### Choice of biaxial strain in the (001) plane for a target density in CdAs2 (I4_122)

For CdAs2 (I4_122), the density is to be brought to 5.869 g/cm³, within 0.008 g/cm³, by choice of biaxial strain in the (001) plane. Each run is a calculation with PBE+D3 in CP2K. The calculations are restricted to the settings -2.4, -1.6, -0.8 and 0 %.

At −0.8 %, the first run yields 5.758 g/cm³. The current result is too low. It is known that stretching a crystal usually lowers its density. The search therefore moves to −1.6 %, which yields 5.814 g/cm³. Fitting a straight line to the last two runs gives roughly −2.39 %. The closest setting is −2.4 %, where the value is 5.871 g/cm³. This meets the target 5.869 g/cm³ within the tolerance. The search ends, having taken three runs.